For NbAlO4 (Pbcn), we look for the biaxial strain in the (001) plane that brings the density to 5.214 g/cm³, allowing a tolerance of 0.010 g/cm³. Each run is a calculation with r2SCAN in the unnamed plane-wave code. It is worth stating the constraint explicitly: the only settings available for runs are -2.4, -1.2, 0, +1.2 and +2.4 %.

A first run at 0 % yields 5.072 g/cm³.

The value so far is too low. Since stretching a crystal usually lowers its density, the next setting should lie on the side this indicates, and so we take -2.4 %, which gives 5.215 g/cm³.

That meets the tolerance, and we can stop after two runs.